Among 9 crystals of space group P2/m, the workflow searches for one with a minimum direct gap of 3.698 eV within 0.200 eV. The minimum direct gap is obtained from GLLB-SC calculations in GPAW, one candidate at a time. The calculations start from structures that were relaxed earlier with PBEsol. The search is guided by the mean atomic mass, which is known for each candidate and listed here.

| candidate | mean atomic mass (u) |
|---|---|
| HfSn3O8 | 55.22 |
| YScGaInN4 | 46.80 |
| Si3SnO8 | 27.58 |
| Zn2GaAgO4 | 46.54 |
| TaNbO5 | 50.55 |
| Pb6Te5Se | 163.35 |
| Si3GeO8 | 23.74 |
| GeSn3O8 | 46.40 |
| Ti3GeO8 | 28.69 |

The choice of candidates is guided by earlier results for crystals of space group P2/m: there, a higher mean atomic mass mostly comes with a smaller minimum direct gap.

The first calculation is for YScGaInN4. Its minimum direct gap comes out as 0.935 eV. The last result falls short of the target, so Si3GeO8 is calculated next, with a lower mean atomic mass of 23.74 u. It gives 6.371 eV. By a straight line through the two latest results, the target lies near a mean atomic mass of 35.08 u. So next is Ti3GeO8, at 28.69 u: 3.562 eV. The search is complete after three runs, because this crystal matches the target within the tolerance.